A target formation energy among crystals that contain gallium

Target: a formation energy of -0.52 eV/atom, within 0.01 eV/atom, among 11 crystals that contain gallium. Each candidate is calculated with LDA in CP2K, one after the other. Earlier calculations give the mean nearest-neighbour distance of each candidate, listed below.

| candidate | structure | mean nearest-neighbour distance (Å) |
|---|---|---|
| Al2Ga3Sb2N3 | R3m | 2.06 |
| Ga3BiAsP | Imm2 | 2.46 |
| GaCd2AgSe4 | I-42m | 2.48 |
| GaTlTeSe | P-6m2 | 2.62 |
| GaInBiP | P3m1 | 2.56 |
| Ca3Ga3Ge2SnH3 | R3 | 2.07 |
| AlGa4As5 | I-4 | 2.43 |
| AlGa3Sb4 | Cm | 2.62 |
| GaBPN | P3m1 | 2.02 |
| Al3GaAs3P | R3m | 2.40 |
| GaN | wurtzite | 1.94 |

Earlier results for crystals that contain gallium show that those with a larger mean nearest-neighbour distance mostly have a higher formation energy. The search uses this to choose the next candidate.

For Al3GaAs3P, the first candidate, the result is -0.48 eV/atom.

The result is too high, so the next candidate has a smaller mean nearest-neighbour distance: Ca3Ga3Ge2SnH3, with 2.07 Å. It gives -0.52 eV/atom.

That is within the tolerance, which ends the search with this crystal.